### Which pressure gives BaTaTe3 (P6_3/mmc) the wanted lattice parameter c

The task is to find the pressure at which BaTaTe3 (P6_3/mmc) has a lattice parameter c of 5.948 Å, to within 0.007 Å. The calculations use PBEsol in VASP. The calculations can be set up for the following settings and no others: 0, 1.5, 3 and 4.5 GPa.

We start at 0 GPa and obtain 6.093 Å. It is known that pressure usually shortens the lattice parameters. The value so far is too high, so the next run uses 1.5 GPa, with a result of 6.041 Å. The linear estimate from the last two runs is about 4.2 GPa. We use the closest setting, 4.5 GPa, and get 5.953 Å. The result lies within the tolerance, and the target of 5.948 Å is met after three runs.